Using MACE-MPA-0 in MACE, we searched for the share of Ga replaced by Al at which Ga3In2As5 (C2) has a density of 4.93 g/cm³, within 0.04 g/cm³. Only 0, 33.3, 66.7 and 100 % are available as settings for the runs.

The run at 66.7 % gives 4.69 g/cm³.

The value is too low, and one run does not show which way to go. A run at 0 % gives 5.18 g/cm³.

A straight line through the last two runs points to about 34 %. The run at 33.3 %, the nearest setting, gives 4.94 g/cm³.

The target was 4.93 g/cm³, and this result is within the tolerance. The search ended after three runs.